Finding the biaxial strain in the (001) plane that gives Ge2SiN4 (Cc) a wanted strain normal to the plane

We look for the biaxial strain in the (001) plane that brings the strain normal to the plane of Ge2SiN4 (Cc) to 0.87 %, allowing a deviation of 0.20 %. The runs are PET-OMAD-S+D3(BJ) calculations carried out in UPET 0.3.1. Here the available settings are -2.4, -1.2, +1.2 and +2.4 %, and results exist for no others.

At +1.2 %, the first run gives a value of −0.78 %. We know that a crystal that is stretched in a plane usually gets thinner across it. With the value so far too low, this tells us to continue with −2.4 %, and that run yields 1.53 %.

The linear estimate from the last two runs is about −1.4 %, so the next run is at the nearest available setting, −1.2 %. It gives 0.75 %. The result agrees with 0.87 % to within the tolerance, and no further runs are needed.